For GeSn2Pb (P3m1), find the strain along [0001] under uniaxial stress at which the mean nearest-neighbour distance comes to 2.7466 Å within 0.0010 Å. Each run is a calculation with PBEsol in GPAW. The setting must be one of -3, -2, -1 and 0 %, as no other runs are possible.

At 0 %, the first run gives 2.7489 Å. Known from physics: stretching a crystal usually moves its atoms apart. With the current value too high, the search moves to -2 % and obtains 2.7364 Å.

The target lies between the results at -2 % and 0 %, so -1 %, between the two, comes next and gives 2.7430 Å. Between the neighbouring settings -1 % and 0 % the result passes the target of 2.7466 Å, yet both miss the tolerance. So the search ends without a match. 0 % comes closest with 2.7489 Å, and a straight line between the two points gives about -0.4 % for the target.

Below is a summary of all runs, kept in the order in which they were performed.

```json
[
  {"strain (%)": 0, "mean nearest-neighbour distance (Å)": 2.7489},
  {"strain (%)": -2, "mean nearest-neighbour distance (Å)": 2.7364},
  {"strain (%)": -1, "mean nearest-neighbour distance (Å)": 2.7430}
]
```